## Choosing the pressure that gives MgZn3O4 (Pmm2) a wanted minimum direct gap

This search concerns MgZn3O4 (Pmm2) and its minimum direct gap. The target is 3.36 eV, with a tolerance of 0.02 eV. The setting to vary is the pressure, and the runs use HSE06@PBE in GPAW 26.7.0. The crystal structures had been relaxed beforehand with a different method, PBEsol. Runs can be carried out at 0, 5, 10 and 20 GPa and at no other settings.

We begin with a run at 0 GPa. This gives 3.00 eV. The first run was made at a setting at one end of the range, and its value was too low, so only settings on one side remain. The next run therefore uses 5 GPa, which gives 3.10 eV. A linear estimate from the last two runs puts the target near 18.0 GPa. The closest setting that can be used is 20 GPa. The run there gives 3.36 eV. This is within the tolerance of the target. The search stops here.